**Which of the crystals of three elements has the band gap we want?**

We search 11 crystals of three elements for one with a band gap of 5.30 eV, allowing 0.20 eV either way. Each candidate is calculated on its own, with RPBE in VASP 6.6.1. The crystal structures themselves come from an earlier relaxation with PBE, a separate method. Before we start, the table shows the known mean atomic mass of every candidate.

| candidate | structure | mean atomic mass (u) |
|---|---|---|
| Si4PbC5 | R3m | 38.0 |
| Rb2SnF6 | P-3m1 | 44.8 |
| Y2Si2O7 | P2_1/m | 31.5 |
| Pd4SiGe | P-6m2 | 87.7 |
| Ni4PdPt | R-3m | 89.4 |
| AlGa2As3 | Imm2 | 65.2 |
| LaAlO3 | cubic perovskite | 42.8 |
| AlCoCu2 | P-3m1 | 53.3 |
| NaFeSn | P6_3/mmc | 65.8 |
| Ga4Se3S3 | P1 | 61.2 |
| Ta4AlTe8 | F-43m | 136.3 |

To choose well, we use what earlier results show for crystals of three elements, namely that a higher mean atomic mass mostly comes with a smaller band gap. We start with AlCoCu2. Its band gap comes out as 0.00 eV. To bring the value up, we go to a crystal with a lower mean atomic mass: Y2Si2O7, at 31.5 u. This gives 5.43 eV. We have found our crystal, so the search is finished.